**Selection of a crystal by mean nearest-neighbour distance from crystals of space group R32**

Among 13 crystals of space group R32, a crystal with a mean nearest-neighbour distance of 2.313 Å, within 0.020 Å, was sought by calculating the mean nearest-neighbour distance of one candidate after another with LDA in CP2K. The candidates are listed below together with their known mean atomic masses.

```
candidate  mean atomic mass (u)
V3S2                         43
ZnSiO3                       28
GaInO3                       47
LaAl2BiO6                    50
ScAlO3                       24
Ni3Se2                       67
AlInO3                       38
HgGeO3                       64
YAl2BiO6                     45
Al3S2                        29
GaInSe3                      84
GaInS3                       56
AlGaS3                       39
```

In earlier results for crystals of space group R32, the mean atomic mass and the mean nearest-neighbour distance mostly rise together, and this relation guided which candidate came next.

A calculation for V3S2, the first candidate, yields 2.244 Å.

Too low a value calls for a higher mean atomic mass, so GaInO3, with 47 u, follows and gives 2.019 Å.

Against the general tendency, GaInO3 lies further from the target, indicating that other factors besides the mean atomic mass play a part. Since the value falls short of the target, the next candidate is Ni3Se2, whose mean atomic mass is higher at 67 u. Its result is 2.316 Å.

Its result meets the target of 2.313 Å within the tolerance, which identifies it as the crystal sought.